### Finding a crystal with a target density of states near the Fermi level among crystals that contain tungsten

Among 8 crystals that contain tungsten, I look for a density of states near the Fermi level of 0.29 states/eV per atom within 0.02 states/eV per atom. Each candidate is calculated in turn with WC in SIESTA.

The mean nearest-neighbour distance of each candidate is known from earlier calculations and is listed in the table below.

| candidate | structure | mean nearest-neighbour distance (Å) |
|---|---|---|
| WMoN2 | P-3m1 | 2.1709 |
| AgW2 | Fmmm | 2.7055 |
| ZrAlWC | P6_3mc | 2.3287 |
| ReWO6 | P4/mmm | 1.8831 |
| HfCo2W | P4/mmm | 2.6162 |
| WO2 | rutile | 1.9701 |
| AlNi2W | Heusler | 2.5414 |
| Ta3Al5W2 | P4/mmm | 2.7749 |

Earlier results for crystals that contain tungsten show that those with a larger mean nearest-neighbour distance mostly have a higher density of states near the Fermi level. I use this trend to guide the choice of the next candidate. A first calculation for WMoN2 yields 0.44 states/eV per atom. The value lies above the target, so I select WO2, with a smaller mean nearest-neighbour distance of 1.9701 Å. I find 0.29 states/eV per atom. This crystal matches the target of 0.29 states/eV per atom within the tolerance, so it is the one I was looking for. The search took two runs.